Which of 8 crystals of space group P3m1 that contain iodine has a bulk modulus of 22.64 GPa, within 0.40 GPa, is determined by calculating the bulk modulus of one candidate at a time with PET-MAD-S 1.6+D3(BJ) in UPET 0.3.1. Earlier calculations give the following values of mean nearest-neighbour distance for the candidates.

```
candidate,mean nearest-neighbour distance (Å)
HfPI,2.677
ZnHgBiI,2.731
AsTeI,2.877
ZrPI,2.700
Ag4I3Cl,2.782
MgZnAsI,2.542
ZnCdAsI,2.578
PTeI,2.786
```

Among crystals of space group P3m1 that contain iodine, a larger mean nearest-neighbour distance has in earlier results mostly gone with a lower bulk modulus, and the choice is made accordingly.

MgZnAsI is calculated first. Its bulk modulus is 29.47 GPa. The result is too high. The next candidate therefore has a larger mean nearest-neighbour distance: ZrPI, at 2.700 Å, which gives 31.76 GPa. The value for ZrPI runs counter to the rule of thumb and moves away from the target. Factors other than the mean nearest-neighbour distance evidently contribute, and further candidates are examined. With the value too high, the next choice is AsTeI, whose mean nearest-neighbour distance of 2.877 Å is larger. The calculation gives 22.92 GPa. The value is within the tolerance of the target, so this is the crystal that was looked for, and three runs were needed.